### Which of the crystals that contain aluminium has the wanted band gap?

The question here is which of 11 crystals that contain aluminium reaches a band gap of 1.40 eV, give or take 0.10 eV. We calculated the band gap one candidate at a time, using PBEsol in SIESTA.

The known mean atomic mass values of the candidates are these:

```
candidate,mean atomic mass (u)
NbV2Al (Ama2),55.44
AlInCu2O4 (P-3m1),41.61
ScAl3N4 (Pm),22.74
HfZn3AlGa2 (C2/m),77.29
AlBN2 (Pmc2_1),16.45
Al5NiCu (R3m),36.74
MnAlPb (P4/nmm),96.37
AlGa4N5 (I-4m2),37.59
Sc2AlGaSiO8 (Cm),26.36
BaAlGe (I4_1md),78.98
MgZrAl2O6 (P4/mmm),26.55
```

Previous results for crystals that contain aluminium suggest that the mean atomic mass and the band gap tend to move in opposite directions: a higher mean atomic mass mostly means a smaller band gap. We let this guide our choice. For AlGa4N5, our first candidate, we get a band gap of 2.12 eV. The value is above the target, so we picked NbV2Al, which has a higher mean atomic mass (55.44 u). Its result is 0.00 eV. From a straight line through the last two results, the target lies at a mean atomic mass of about 43.65 u. The nearest candidate left is AlInCu2O4, with 41.61 u, giving 0.61 eV. We made three runs in total and did not find the crystal we were after. From what we have seen so far, and following the rule that guided the search, its mean atomic mass should be somewhere between 37.59 u and 41.61 u. Unfortunately, no candidate we have not tried yet lies between those two values. The best we managed was 2.12 eV, for AlGa4N5.